Out of 13 crystals that contain zirconium, we want the one with a volume per atom of 13.77 Å³, give or take 0.40 Å³. Each candidate gets its own r2SCAN-L run in VASP 6.6.1.

For each candidate we already know the mean atomic mass. Here it is:

| candidate | mean atomic mass (u) |
|---|---|
| ZrTiN2 (P4/mmm) | 41.8 |
| Zr2S (P6_3/mmc) | 71.5 |
| ZrV3C4 (Pm-3m) | 36.5 |
| Zr2C (CdI2 type) | 64.8 |
| MgZrN2 (P3m1) | 35.9 |
| ZrNbN2 (P4/mmm) | 53.0 |
| ZrTaC2 (R-3m) | 74.0 |
| SrLaZr2O6 (I-42m) | 50.5 |
| Zr2HfSiC4 (P3m1) | 54.6 |
| ZrGaAu (half-Heusler) | 119.3 |
| SrZrO3 (R-3c) | 45.4 |
| ZrMoN2 (P312) | 53.8 |
| Zr3Sn (Pm-3n) | 98.1 |

We look at earlier results for crystals that contain zirconium. Those with a higher mean atomic mass mostly show a larger volume per atom. So we choose with that in mind.

The first run is MgZrN2, and it gives 12.66 Å³. That's below the target. We go for a higher mean atomic mass: ZrTiN2, with 41.8 u. Result: 10.97 Å³. That's the wrong way for ZrTiN2, even though the rule of thumb said otherwise. So the mean atomic mass isn't everything. The search goes on. Since the result is too low, the next candidate should have a higher mean atomic mass. Zr2HfSiC4, at 54.6 u, gives 14.80 Å³. Linear estimate: a mean atomic mass of about 51.2 u. Closest remaining: SrLaZr2O6, at 50.5 u. Value: 14.00 Å³. That is close enough to 13.77 Å³. We are done after four runs.